Target density of states near the Fermi level among crystals that contain ruthenium

The question here is which of the 13 crystals that contain ruthenium comes to a density of states near the Fermi level of 0.484 states/eV per atom, to within 0.030 states/eV per atom. Calculations are done one candidate at a time, with r2SCAN in the unnamed code. The candidates and their previously known mean atomic mass are listed here.

```
candidate          mean atomic mass (u)
RuWN (I-4m2)                        100
CuAgRu2 (Pmmm)                       93
Li3RuC4 (Immm)                       21
ZrHfRuN3 (P3m1)                      69
IrRu (WC type)                      147
Ti2AlRu (P4/mmm)                     56
Ti2RuMo (Heusler)                    73
TiTaRhRu (P4mm)                     108
Al2Cu3Ru3 (R-3m)                     68
Ru4W (I4/m)                         118
Ru3W (P6_3/mmc)                     122
Al5Cu3Ru2 (C2/m)                     53
ZrNbRuC (P-6m2)                      74
```

Earlier results for crystals that contain ruthenium show that those with a higher mean atomic mass mostly have a higher density of states near the Fermi level, and this guided the choice of candidates.

Ti2AlRu is calculated first and gives 0.874 states/eV per atom. With the result too high, the next choice is Li3RuC4, which has a lower mean atomic mass (21 u). The calculation gives 0.291 states/eV per atom. Too low. Moving to a higher mean atomic mass, the search takes Al5Cu3Ru2, at 53 u, which returns 0.365 states/eV per atom. The search ended without a match. On the results gathered and the rule that guided the search, the wanted crystal should have a mean atomic mass between 53 u and 56 u, but none of the untried candidates falls in that range. The closest result was that of Al5Cu3Ru2, at 0.365 states/eV per atom.